# Finding the share of V replaced by Ti that gives VWN2 (Imm2) the wanted density

This part looks for the share of V replaced by Ti that gives VWN2 (Imm2) a density of 11.19 g/cm³, within 0.03 g/cm³. All runs use PBE in SIESTA 5.4.2. The workflow supports runs at 0, 33.3, 66.7 and 100 % and at no other settings.

Our first run is at 100 % and gives 10.82 g/cm³. A first run at the outermost setting gave a value that was too low. The only way to go from there is toward the other end, so we tried 33.3 % next and got 11.21 g/cm³. With that, the result is within the tolerance and the search is done. If we interpolate between the runs, the value of exactly 11.19 g/cm³ lies at about 36.7 %.